Matching a wanted Young's modulus within crystals of space group Im-3m

Task: among 14 crystals of space group Im-3m, find one whose Young's modulus is 56.00 GPa, within 10.00 GPa. Candidates are computed one after another. We use PET-OMAD-S in UPET.

From earlier calculations we have the following formation energies.

```
candidate  formation energy (eV/atom)
Li3ScPd4                      -0.5563
VRh12Sb3                      -0.3003
Zr4Pt7Ge6                     -0.7912
Al4RuOs3                      -0.4151
Mg4Tl3Ag                      -0.0819
InSb7                          0.1471
Y4CuIr3                       -0.6509
Y4Cu3Ir                       -0.3942
Li3LaAg4                      -0.0237
Sc4AgRh3                      -0.7984
ScAl3Ir4                      -0.9526
Mg4TlAg3                      -0.1683
Sr3CaPb12                     -0.3861
Sc4Ag3Rh                      -0.4455
```

For crystals of space group Im-3m, formation energies and Young's moduli mostly move in opposite directions in earlier results. So a higher formation energy points to a lower Young's modulus. The choice follows this rule.

Sc4Ag3Rh is calculated first. Its Young's modulus is 100.70 GPa.

The result lies above the target. So we move to a higher formation energy. VRh12Sb3, with -0.3003 eV/atom, gives 272.97 GPa.

This result of VRh12Sb3 runs against the guide. So the formation energy is not the only thing that counts. We go on with the search. To bring the value down, a candidate with a higher formation energy was needed. The choice was InSb7, at 0.1471 eV/atom, and its result was 40.91 GPa.

The value falls short of the target. We pick a lower formation energy. Li3LaAg4 has -0.0237 eV/atom and yields 24.38 GPa.

Li3LaAg4 breaks the rule of thumb. Its result moved away from the target. The formation energy does not settle the matter alone. We keep searching. Being below the target, this result leads us to Mg4TlAg3, which has a lower formation energy of -0.1683 eV/atom. The calculation returns 56.81 GPa.

This crystal fits. The search is complete after five runs.